Finding the number of layers that gives WSe2 (R3m) a chosen band gap

At which number of layers does WSe2 (R3m) reach a band gap of 1.6 eV, within 0.1 eV? We determine this by LDA calculations with Quantum ESPRESSO. Structural relaxation was done beforehand, with rev-vdW-DF2. In this protocol, the allowed settings are fixed to 1, 2, 3 and 5 layers. Intermediate settings cannot be run.

At 5 layers, the first calculation gives 1.0 eV. Because the opening run was made at an extreme setting and already gave a value that is too low, the search can only move in one direction. We continue with 3 layers, which yields 1.2 eV. The last step went the right way but not far enough. We go further, to 1 layer, and obtain 1.6 eV. The result is within the tolerance, which completes the search. In total we made three runs.